This search seeks the biaxial strain in the (001) plane for which TiRh (P4/mmm) has a density of 8.384 g/cm³, with a tolerance of 0.005 g/cm³. Each run is an r2SCAN calculation performed in VASP. Calculations are available only at the following settings: 0, +1.2, +2.4 and +3.6 %.

The search begins at 0 %, where the result is 8.481 g/cm³. The result up to this point is too high. Given that stretching a crystal usually lowers its density, the setting +1.2 % is examined next. It gives 8.419 g/cm³. A straight line through the last two results reaches the target at about +1.9 %. The nearest available setting, +2.4 %, gives 8.397 g/cm³. The last two results, joined by a straight line, point to about +3.1 %. Calculation at the nearest available setting, +3.6 %, returns 8.383 g/cm³. With this result inside the tolerance, the search is complete after four runs.